**Among crystals of space group I-4m2, one crystal with the wanted effective electron mass**

Here, 8 crystals of space group I-4m2 are candidates for an effective electron mass of 0.345 mₑ, with a tolerance of 0.010 mₑ. Their effective electron masses are calculated singly with LDA, run in Quantum ESPRESSO, until one fits.

Previous calculations have established the minimum direct gap of all the candidates, which are summarised in the table below.

```
candidate    minimum direct gap (eV)
LiLaSb2O7                      0.392
HfSiGeSnO8                     2.441
Al2GaN3                        3.389
AlB2As3                        0.546
Mg2CdHg2S5                     0.780
Mg2CdHg2Te5                    0.465
AlIn2As2P                      0.600
Mg2CdHg2Se5                    0.311
```

Among crystals of space group I-4m2, previous calculations indicate that a larger minimum direct gap usually goes with a larger effective electron mass. This trend informs which candidate to examine next. Beginning with AlB2As3, the effective electron mass is found to be 0.331 mₑ. With the value below the target, AlIn2As2P is chosen for its larger minimum direct gap of 0.600 eV. Its result is 0.048 mₑ. Despite its minimum direct gap, AlIn2As2P leaves the value further from the target than before. The guide is imperfect, and the search goes on from here. With the value below the target, Al2GaN3 is chosen for its larger minimum direct gap of 3.389 eV. Its result is 0.381 mₑ. The result exceeds the target, and the search turns to a smaller minimum direct gap. The choice is HfSiGeSnO8, at 2.441 eV, which yields 0.346 mₑ. With this value close to 0.345 mₑ, the search has found its crystal after four runs.